**Which of the crystals that contain hafnium has the wanted density**

The task is to find, among 13 crystals that contain hafnium, one with a density of 8.69 g/cm³ within 0.20 g/cm³. Each candidate is calculated in turn with MACE-MPA-0+D3(BJ) in MACE 0.3.16. Already available for every candidate is its mean atomic mass:

```
candidate              mean atomic mass (u)
BaSrHfTiO6 (P4_2/mmc)                 54.73
HfTiSi2C4 (P3m1)                      41.32
SrHfO3 (R-3c)                         62.82
Hf2TiSnPb4O12 (I4mm)                  77.22
Ba3HfTi2O9 (P-3m1)                    55.35
HfPt2Se6 (C2/m)                      115.83
Sr2ZrHfO6 (P4/m)                      54.09
HfPtSe2S2 (P3m1)                      99.27
HfPtSe2S2 (Pm)                        99.27
Hf2In2O7 (C2/m)                       63.51
HfSiO4 (P6_3mc)                       45.10
BaHfP2O8 (P-3m1)                      42.15
Mg2ZrHfTi2O10 (Cm)                    35.88
```

For crystals that contain hafnium, earlier results suggest that a higher mean atomic mass mostly comes with a higher density. The candidates are picked with this in mind. The search begins with Mg2ZrHfTi2O10, which gives 4.75 g/cm³. Below the target: a higher mean atomic mass is needed, and HfPtSe2S2 (P3m1), at 99.27 u, gives 7.69 g/cm³. To bring the value up, HfPt2Se6 is taken next, since its mean atomic mass is higher (115.83 u). The result is 8.59 g/cm³. This is the crystal that was looked for, so the search ends here.